# Selecting a crystal by density from among crystals of space group R-3m that contain nickel

Which of the 11 crystals of space group R-3m that contain nickel has a density of 7.7 g/cm³, to within 0.4 g/cm³? The density is calculated for one candidate at a time with SevenNet-l3i5 in SevenNet.

The candidates, with their known values of mean atomic mass, are as follows.

<table>
<tr><th>candidate</th><th>mean atomic mass (u)</th></tr>
<tr><td>Co2Ni2Pd</td><td>68</td></tr>
<tr><td>NiAg</td><td>83</td></tr>
<tr><td>CoNi4Si10</td><td>38</td></tr>
<tr><td>TiNiSi4</td><td>36</td></tr>
<tr><td>NiW</td><td>121</td></tr>
<tr><td>MgGa3Ni4</td><td>59</td></tr>
<tr><td>NiAu</td><td>128</td></tr>
<tr><td>CoNiGe4</td><td>68</td></tr>
<tr><td>In2Ni3S2</td><td>67</td></tr>
<tr><td>NiCu</td><td>61</td></tr>
<tr><td>NiIr4</td><td>166</td></tr>
</table>

Among crystals of space group R-3m that contain nickel, a higher mean atomic mass has mostly gone with a higher density in earlier results. The search uses this to decide which candidate to try.

The calculation for CoNi4Si10, the first candidate, yields a density of 4.8 g/cm³. Since the value is too low, NiCu is tried next because of its higher mean atomic mass of 61 u. Its result is 9.1 g/cm³. From the last two results, a linear estimate places the target at about 54 u in mean atomic mass. Among those left, MgGa3Ni4 is nearest, with 59 u, and returns 7.7 g/cm³. As this falls within the tolerance, the search ends with this crystal after three runs.